Which of 9 crystals that contain bismuth has a volume per atom of 13.7 Å³, to within 0.7 Å³? The volume per atom is obtained candidate by candidate from HSE06 calculations in the unnamed code. The candidates and their previously known mean atomic mass are as follows.

| candidate | structure | mean atomic mass (u) |
|---|---|---|
| BiFeO3 | R3c | 62.56 |
| LuBiO4 | I4_1/a | 74.66 |
| LuAl2BiO6 | P4/mmm | 53.39 |
| PtBi2 | Pa-3 | 204.35 |
| Ca4Bi2O | I4/mmm | 84.90 |
| In2AgBiSe2 | I-4m2 | 117.41 |
| Ba2TaBiO6 | Fm-3m | 76.06 |
| GaBiO3 | Pcca | 65.34 |
| MgSn2Bi2 | R-3m | 135.94 |

Earlier results for crystals that contain bismuth show that those with a higher mean atomic mass mostly have a larger volume per atom. This trend guides the choice of candidates.

The search begins with Ba2TaBiO6, whose volume per atom comes out as 15.9 Å³. This is too high, so a crystal with a lower mean atomic mass is taken next: BiFeO3, whose mean atomic mass is 62.56 u. It gives 12.6 Å³. Joining the two latest results by a straight line gives a mean atomic mass of roughly 67.06 u for the target. Among those left, GaBiO3 (65.34 u) is nearest, and its result is 14.0 Å³. The result matches the target of 13.7 Å³ within the tolerance, so this is the crystal that was looked for.